**Target lattice parameter a of Ba3Ti2SnO9 (P4/mmm): scan over pressure**

We searched for the pressure that brought the lattice parameter a of Ba3Ti2SnO9 (P4/mmm) to 4.00 Å, within 0.01 Å, using rigid-ion Morse calculations in LAMMPS. Only the settings 0, 4, 8 and 16 GPa were accessible to the calculations.

We started at 0 GPa, which gave 4.06 Å.

Because pressure usually shortens the lattice parameters, a value that was too high pointed towards 4 GPa. The run at 4 GPa gave 4.03 Å.

From the last two runs, a linear estimate placed the target near 8.0 GPa. We used the closest available setting, 8 GPa, and obtained 4.00 Å.

This met the requirement, and no further runs were made.

Each run described above appears in the table that follows, in the order in which it was carried out.

\begin{tabular}{lr}
\hline
pressure (GPa) & a (Å) \\
\hline
0 & 4.06 \\
4 & 4.03 \\
8 & 4.00 \\
\hline
\end{tabular}